Among 12 crystals that contain aluminium, the aim was to find one with a maximum instantaneous d-shell moment of 1.60 μB within 0.07 μB. The maximum instantaneous d-shell moment was calculated for one candidate at a time with PBEsol+DMFT in w2dynamics. Before the properties were calculated, each structure had been relaxed at the PBEsol level. The DMFT results are for the paramagnetic state at 600 K. Previously calculated values of the maximum lasting d-shell moment for the candidates are summarised below.

| candidate | max. lasting moment of a d shell (μB) |
|---|---|
| Al2Co5 (R-3m) | 1.42 |
| Nb2AlN (R-3m) | 0.12 |
| Mn3Al (P6_3/mmc) | 1.42 |
| Ti2Al5Co (P4/mmm) | 0.49 |
| AlNi3 (Cu3Au type) | 0.15 |
| MnAlNiAu (Pmmm) | 3.27 |
| Al3FeNi4 (Cmmm) | 2.34 |
| NdAl2Ni (Cmcm) | 0.03 |
| AlFe (CsCl type) | 0.57 |
| MnAl2Si (P6_3/mmc) | 0.25 |
| Al5Co4Pt (P4/mmm) | 0.15 |
| Mn5Al2 (R-3m) | 2.02 |

The choice was guided by earlier results for crystals that contain aluminium, in which a larger maximum lasting d-shell moment mostly went with a larger maximum instantaneous d-shell moment.

The first candidate was AlNi3, for which the maximum instantaneous d-shell moment came out as 1.00 μB.

As the last result was too low, the search moved to a larger maximum lasting d-shell moment and took Mn3Al (1.42 μB), giving 2.38 μB.

A linear estimate from the two most recent results put the target near a maximum lasting d-shell moment of 0.70 μB. The closest remaining candidate was AlFe, with 0.57 μB, which yielded 1.73 μB.

The straight line through the previous two results reached the target at a maximum lasting d-shell moment of about 0.40 μB. Among those left, Ti2Al5Co was nearest, at 0.49 μB, and its result was 1.65 μB.

This crystal was therefore the one sought, and the search ended.